Screening of crystals of space group I4mm that contain oxygen for maximum zone-centre phonon frequency without LO shift

Which of 12 crystals of space group I4mm that contain oxygen has a maximum zone-centre phonon frequency without LO shift of 760.6 cm⁻¹, within 10.0 cm⁻¹? The maximum zone-centre phonon frequency without LO shift is calculated for one candidate at a time with MACE-MPA-0 in MACE 0.3.16.

The mean nearest-neighbour distance of each candidate, known from earlier calculations, is listed below.

<table>
<tr><th>candidate</th><th>mean nearest-neighbour distance (Å)</th></tr>
<tr><td>HfTiSn2O6</td><td>2.019</td></tr>
<tr><td>Rb6PbO5</td><td>2.536</td></tr>
<tr><td>LaScNiO4</td><td>1.997</td></tr>
<tr><td>Ca4BiAsO</td><td>2.627</td></tr>
<tr><td>YTlPdO4</td><td>2.171</td></tr>
<tr><td>Sr3ZrMoO7</td><td>2.188</td></tr>
<tr><td>ScBiSeO2</td><td>2.383</td></tr>
<tr><td>Ba3HfSnO7</td><td>2.263</td></tr>
<tr><td>ZrHfPb2O6</td><td>2.154</td></tr>
<tr><td>Sr2CaTi2O7</td><td>2.097</td></tr>
<tr><td>HfTiGe2O6</td><td>1.980</td></tr>
<tr><td>HfTiPb2O6</td><td>2.072</td></tr>
</table>

For crystals of space group I4mm that contain oxygen, earlier results indicate that the maximum zone-centre phonon frequency without LO shift mostly falls as the mean nearest-neighbour distance rises: a larger mean nearest-neighbour distance usually means a lower maximum zone-centre phonon frequency without LO shift. This informs the selection.

The first calculation, of HfTiSn2O6, yields 774.8 cm⁻¹. To lower the result, HfTiPb2O6, with a larger mean nearest-neighbour distance of 2.072 Å, is calculated next: 769.2 cm⁻¹. The search ends here, as this crystal fulfils the requirement.